The question here is which of 13 crystals of four elements has an effective hole mass of 0.65 mₑ, within 0.03 mₑ. The effective hole mass is calculated one candidate at a time with PBE+D3 in CP2K.

Previous calculations have established the band gap of each candidate. These values are collected here.

```
candidate    structure  band gap (eV)
AuSbSeS            R3m          0.459
Ba2SbPO6         Fm-3m          1.823
Mg2Cd2Te3Se         C2          1.251
SrLi4Se2I2      P4/mmm          2.212
AlGaInAs3           Cm          0.403
LiGaSeS           P2/m          0.801
Al2InAsP2           Cm          1.343
La2LuAlO6         C2/m          3.725
Al2GaAs2P        I-4m2          1.343
Al5InAs2P4          Cm          1.092
Al2CuAgS4          I-4          1.669
SrCaI2F2          R-3m          3.360
LiIn2AgTe4         I-4          0.779
```

Among crystals of four elements, a larger band gap has mostly gone together with a larger effective hole mass in earlier results. The search uses this as a guide.

The search begins with Al5InAs2P4. Its calculated effective hole mass is 0.28 mₑ.

This is too low, so a crystal with a larger band gap is next: SrLi4Se2I2, whose band gap is 2.212 eV. It gives 0.65 mₑ.

Since this is within the tolerance of the target, no further crystals need to be examined.